We want to find the biaxial strain in the (001) plane that brings the volume per atom of Si3GeC2 (Cm) to 13.119 Å³, give or take 0.020 Å³, using PBEsol in VASP. Runs can be done at -1.5, -0.75, 0, +0.75 and +1.5 %, but not at any setting in between or beyond.

A first calculation at +1.5 % yields 13.416 Å³. So far the value is too high. Since stretching a crystal usually gives it more volume, the next setting to try is 0 %, which gives 13.169 Å³.

Still short of the target in the same direction, we continue to -1.5 %, which gives 12.933 Å³. With the target somewhere between the results at -1.5 % and 0 %, the next choice is -0.75 %. That gives 13.046 Å³. The search ends without a match. The neighbouring settings -0.75 % and 0 % give results on either side of 13.119 Å³, and neither falls within the tolerance. Closest is 0 %, at 13.169 Å³. Drawing a straight line between them puts the target at roughly -0.30 %.